At which biaxial strain in the (0001) plane does GaP (wurtzite) reach a mean nearest-neighbour distance of 2.3383 Å, within 0.0020 Å? LDA calculations in GPAW answer this. Runs can be made at -1.5, -0.75, 0, +0.75 and +1.5 % only.

The run at 0 % comes out at 2.3505 Å. Because stretching a crystal usually moves its atoms apart, a value that is too high calls for -0.75 %. Result: 2.3394 Å. This lies within the tolerance. Done after two runs.